### On the biaxial strain in the (001) plane at which Y6ScInN8 (C2/m) attains a set mean nearest-neighbour distance

At which biaxial strain in the (001) plane does the mean nearest-neighbour distance of Y6ScInN8 (C2/m) come to 2.3752 Å, within 0.0010 Å? Calculations with r2SCAN, run in VASP, are used to answer this. Only the settings -1, 0, +1 and +2 % can be used for runs.

A first run at 0 % gives 2.3875 Å. The value so far is too high. Since stretching a crystal usually moves its atoms apart, −1 % was run next. It gave 2.3747 Å. With this, the target of 2.3752 Å is matched within the tolerance. The search ends here. For exactly 2.3752 Å, interpolation gives about −0.96 %.